Crystals of two elements: matching a target mean nearest-neighbour distance

The task is to find which of 9 crystals of two elements has a mean nearest-neighbour distance of 2.13 Å, within 0.03 Å. The mean nearest-neighbour distance is calculated for one candidate at a time, with r2SCAN in the unnamed plane-wave code.

Known values of the mean atomic mass for the candidates are these.

```
candidate  structure  mean atomic mass (u)
Rb2As3          Fmmm                  79.1
CdO           P6_3mc                  64.2
WMo2           P-3m1                 125.2
Ti3Ag       P6_3/mmc                  62.9
Cu5Ag3        I4/mmm                  80.2
NiTe       NiAs type                  93.1
CoB        CsCl type                  34.9
BP          wurtzite                  20.9
V3Ru            Cmcm                  63.5
```

The candidates are crystals of two elements. For such crystals of two elements, earlier results link a higher mean atomic mass with a larger mean nearest-neighbour distance in most cases. The choice relies on this link.

The first candidate is V3Ru. Its mean nearest-neighbour distance comes out at 2.54 Å.

The result is too high. Next comes BP, with a lower mean atomic mass of 20.9 u. Its value is 1.96 Å.

A straight line through the last two results puts the target at a mean atomic mass of about 33.4 u. Of the remaining candidates, CoB comes nearest, at 34.9 u. It gives 2.13 Å.

It matches the target of 2.13 Å. The search stops after three runs.